We want the biaxial strain in the (001) plane at which the mean nearest-neighbour distance of PtSb2 (Pa-3) comes to 2.702 Å, give or take 0.002 Å. Calculations with rev-vdW-DF2 in VASP should tell us. We can run the calculations at -2.25, -1.5, -0.75 and 0 % and at no other settings.

First up is -1.5 %, giving 2.676 Å. So far the result is too low. We know that stretching a crystal usually moves its atoms apart, so that points to 0 % as the next setting. It gives 2.703 Å. The search ends here, since this is within the tolerance. Total: two runs. For the record, an interpolation between runs puts exactly 2.702 Å at about -0.056 %.